Calculations with PBE in ABINIT were used to find at which biaxial strain in the (001) plane the density of AgF (rock salt) came to 6.642 g/cm³, within 0.004 g/cm³. Calculations could be carried out only at 0, +0.75, +1.5 and +2.25 %.

The first run, at 0 %, gave 6.664 g/cm³.
The result up to this point was too high. Because stretching a crystal usually lowers its density, the setting was changed to +1.5 %. This gave 6.611 g/cm³.
A straight line through the last two runs reached the target at about +0.62 %. The nearest available setting, +0.75 %, gave 6.642 g/cm³.
This met the tolerance, and the search stopped after three runs.